**Which of the crystals that contain lithium comes closest to the wanted density**

Which of 9 crystals that contain lithium has a density of 8.7 g/cm³, within 0.1 g/cm³? The density is calculated with PBEsol in VASP 6.6.1, one candidate at a time. Listed below is the mean atomic mass, already available, for each candidate.

| candidate | mean atomic mass (u) |
|---|---|
| KLi2InF6 (Fm-3m) | 28.2 |
| Li2SiPbO4 (P3_121) | 39.1 |
| LiVPO5 (Aem2) | 21.1 |
| Ba2Li3LaO7 (Pmmm) | 42.0 |
| LiAl2AgPd4 (R-3m) | 74.3 |
| Li8ZrO6 (R-3) | 16.2 |
| Li8HfO6 (R-3) | 22.0 |
| NaLi5Sb2 (P3m1) | 37.7 |
| Li2FeTe2 (P-4m2) | 65.0 |

Earlier results for crystals that contain lithium show that those with a higher mean atomic mass mostly have a higher density. This guides the choice.

1. Starting with LiVPO5, the result is 3.2 g/cm³.
2. The value lies below the target. Next comes LiAl2AgPd4, which has a higher mean atomic mass, namely 74.3 u, and gives 8.8 g/cm³.

The search is complete. This crystal is the one that was looked for.